Here I determine, with PBE+D3 calculations in SIESTA, the pressure at which Zn3HgS4 (Pm) has a change in volume per atom of −2.08 % within 0.20 %. The available settings are 1.5, 3, 4.5 and 6 GPa, and I have no runs between them.

The run at 6 GPa comes first and gives −6.95 %. The first run uses the setting at one end of the range and gives a value that is too low. Only settings on one side remain, so 4.5 GPa comes next. It gives −5.38 %.

A linear estimate from the last two runs puts the target near 1.3 GPa, so I run at 1.5 GPa, the closest available setting. It gives −2.01 %. It meets the target of −2.08 % within the tolerance, so I made no further runs.